The task is to pick, from 11 crystals that contain bismuth, a crystal with a minimum direct gap of 1.1 eV within 0.1 eV. We calculate the minimum direct gap with r2SCAN+rVV10 in VASP 6.6.1, one candidate at a time. The geometries used here come from an earlier relaxation with r2SCAN.

The candidates and their known mean atomic mass are these:

| candidate | mean atomic mass (u) |
|---|---|
| Bi5Sb3Se12 (Pm) | 117.9 |
| LaAl2BiO6 (Imm2) | 49.8 |
| ScGe4Bi3Te10 (Pm) | 124.4 |
| TaSn2BiO6 (R-3) | 72.3 |
| Cs2AgBiCl6 (Fm-3m) | 79.5 |
| NbBiO4 (Cmmm) | 61.0 |
| Cs2NaBiCl6 (Fm-3m) | 71.0 |
| Bi5Sb3S12 (Pm) | 89.7 |
| Bi5Sb3Te12 (Pm) | 147.1 |
| NaHf2BiO6 (R3) | 68.5 |
| AgBiI4 (Imma) | 137.4 |

Earlier results for crystals that contain bismuth show that those with a higher mean atomic mass mostly have a smaller minimum direct gap. This guides the choice of the next candidate.

Starting with TaSn2BiO6, we obtain 2.5 eV. Being above the target, this points to a higher mean atomic mass, so we try Bi5Sb3Se12 at 117.9 u. It yields 1.1 eV. This is the crystal we wanted, and the search ended after two runs.